On the pressure at which SrSnO3 (Imma) attains a prescribed mean nearest-neighbour distance

We seek the pressure at which SrSnO3 (Imma) attains a mean nearest-neighbour distance of 2.1044 Å, within 0.0020 Å, using PBEsol calculations in VASP. Calculations are, however, available only at 0, 2.5, 5, 7.5 and 10 GPa, so the answer must be drawn from these settings alone.

We begin at 0 GPa, which gives 2.1469 Å. It is known that pressure usually brings the atoms closer together. As the result obtained so far is too high, the search moves accordingly to 5 GPa, where the value is 2.1247 Å. On a linear estimate, the target should be met at approximately 9.6 GPa. The closest setting on offer is 10 GPa, and there the result is 2.1054 Å. The result lies within the tolerance, so no further runs are needed.

The runs described above are listed in the table below, in the order in which they were carried out.

```
pressure (GPa)	mean nearest-neighbour distance (Å)
0	2.1469
5	2.1247
10	2.1054
```